This search looked among 10 indium vacancies for one with a defect formation energy of 1.796 eV, within 0.200 eV, calculating one candidate after another with MACE-MPA-0+D3(BJ) in MACE 0.3.16. Earlier calculations had already given the maximum shift of a host atom of every candidate. These values are listed below.

```json
[
  {"candidate": "GaInTeSe", "crystal structure": "R3m", "defect": "In vacancy, +1% biaxial strain in the (0001) plane, cell of 27 atoms", "max. shift of a host atom (Å)": 0.9},
  {"candidate": "GaIn3Se3S", "crystal structure": "P3m1", "defect": "In vacancy (next to 1 In and 3 Se), cell of 31 atoms", "max. shift of a host atom (Å)": 1.2},
  {"candidate": "In2SbAs", "crystal structure": "P3m1", "defect": "In vacancy (next to 3 As and 1 Sb), +1% biaxial strain in the (0001) plane, cell of 35 atoms", "max. shift of a host atom (Å)": 0.6},
  {"candidate": "AlIn6P7", "crystal structure": "I-4m2", "defect": "In vacancy (site 2 of 3), cell of 27 atoms", "max. shift of a host atom (Å)": 0.4},
  {"candidate": "ScAl2In3N6", "crystal structure": "P3m1", "defect": "In vacancy (site 3 of 3), cell of 35 atoms", "max. shift of a host atom (Å)": 0.1},
  {"candidate": "Y2InN3", "crystal structure": "Immm", "defect": "In vacancy, cell of 29 atoms", "max. shift of a host atom (Å)": 0.2},
  {"candidate": "ScInN2", "crystal structure": "Amm2", "defect": "In vacancy (site 3 of 3), cell of 23 atoms", "max. shift of a host atom (Å)": 0.1},
  {"candidate": "In2Ge2O7", "crystal structure": "Fd-3m", "defect": "In vacancy, cell of 43 atoms", "max. shift of a host atom (Å)": 0.1},
  {"candidate": "In4Se3S", "crystal structure": "P3m1", "defect": "In vacancy (site 2 of 4), cell of 31 atoms", "max. shift of a host atom (Å)": 1.3},
  {"candidate": "GaIn4As5", "crystal structure": "R3m", "defect": "In vacancy (site 2 of 4), cell of 29 atoms", "max. shift of a host atom (Å)": 0.4}
]
```

For indium vacancies, a larger maximum shift of a host atom had mostly gone with a lower defect formation energy in earlier results, and this was used to decide which candidate to try.

The first candidate was the In vacancy in AlIn6P7, with a defect formation energy of 3.585 eV. Since the value exceeded the target, the In vacancy in GaInTeSe, with its larger maximum shift of a host atom of 0.9 Å, was taken next, giving 1.973 eV. Target met: the In vacancy in GaInTeSe, with 1.973 eV, after two runs.